Among 12 single layers that contain sulfur, we look for one whose electron affinity equals 4.725 eV within 0.030 eV. VASP calculates the electron affinity at the PBE level for one candidate at a time. Before these runs, PBEsol relaxes each crystal structure.

Earlier calculations give the band gap of each candidate, as listed below.

| candidate | band gap (eV) |
|---|---|
| BiSbTeS2 | 1.194 |
| ZrHfSe2S2 | 0.448 |
| Hf4Se3S5 | 0.690 |
| Hf2Se3S | 0.546 |
| Zr3Se4S2 | 0.575 |
| CdSnSb2S6 | 0.843 |
| CdSnAs2S6 | 1.121 |
| Hf3SeS5 | 1.064 |
| CdSnP2S6 | 1.860 |
| MnGeP2S6 | 0.866 |
| CoPS4 | 0.813 |
| PtSnSe2S2 | 0.759 |

Earlier results for single layers that contain sulfur show that a larger band gap mostly goes with a smaller electron affinity. This guides the choice of the next candidate.

The first candidate is Hf3SeS5, with an electron affinity of 5.069 eV. That is too high, so the next candidate has a larger band gap: BiSbTeS2, at 1.194 eV. It gives 4.783 eV. Too high. The next choice is CdSnP2S6, with a larger band gap of 1.860 eV, and it returns 3.726 eV. After three runs, the search stops with no hit. The rule that guides it points to a band gap from 1.194 eV to 1.860 eV, and the remaining candidates all lie outside that window. BiSbTeS2 comes closest, with 4.783 eV.